**Search over the biaxial strain in the (0001) plane for a target minimum optical phonon frequency of InP (wurtzite)**

The question addressed here was at which biaxial strain in the (0001) plane the minimum optical phonon frequency of InP (wurtzite) would equal 52.2 cm⁻¹ to within 0.6 cm⁻¹. It was answered with PET-OMAD-S+D3(BJ) calculations in UPET 0.3.1. The grid of settings comprised -2, -1, 0, +1 and +2 % only.

The search began at 0 %, where the value was 50.3 cm⁻¹. The value was too low. To establish which way to proceed, a second run was carried out at -1 %, with the result 49.4 cm⁻¹. According to a linear estimate based on the last two runs, the target lay at about +2.1 %. The next run was therefore made at +2 %, giving 53.5 cm⁻¹. The straight line through the previous two runs crossed the target at about +1.0 %. At +1 %, the setting nearest to this, the value was 50.6 cm⁻¹. No setting met the tolerance. The target of 52.2 cm⁻¹ lay between the results for +1 % and +2 %, which are neighbouring settings, but neither result was close enough. The closer one was +2 %, with 53.5 cm⁻¹. Linear interpolation between the two results placed the target at about +1.6 %.

The following table summarizes every run carried out for this section, in chronological order.

```
strain (%),min. optical phonon at Γ (cm⁻¹)
0,50.3
-1,49.4
2,53.5
1,50.6
```